### Setting the uniaxial stress of Sc2InN3 (I4/mmm) by varying the strain along [001] under uniaxial stress

The task is to find the strain along [001] under uniaxial stress at which Sc2InN3 (I4/mmm) has a uniaxial stress of −7.155 GPa, to within 0.600 GPa. Each run uses PET-OMAD-S in UPET. Runs can only be done at -2.4, -1.2, +1.2 and +2.4 %. Nothing in between is available.

The search begins at +2.4 %, with a result of 5.072 GPa.

So far the result is too high. It is known that more stretching needs more tensile stress. This points to −1.2 % as the next setting, and it gives −3.300 GPa.

Joining the last two results by a straight line gives about −2.9 % for the target. At −2.4 %, the nearest setting, the result is −7.011 GPa.

This lies within the tolerance, and the search ends.

The table lists all runs described above, in the order in which they were made.

```
strain (%),uniaxial stress (GPa)
2.4,5.072
-1.2,-3.300
-2.4,-7.011
```